# Minimum direct gap of GaAlN2 (P-4m2) as a function of biaxial strain in the (001) plane

Question: at which biaxial strain in the (001) plane does the minimum direct gap of GaAlN2 (P-4m2) reach 2.90 eV, within 0.01 eV? Calculations with PBE in GPAW 26.7.0 answer it. Before these calculations, the structures were relaxed with PBEsol. The set of possible settings is fixed. It consists of -1, -0.5, 0, +0.5 and +1 %.

The first run is at +1 %. It gives 2.87 eV. The first run used a setting at one end of the range. Its result was too low. Only settings on one side remain. The next run uses +0.5 % and gives 2.90 eV. That meets the tolerance, and the search stops after two runs.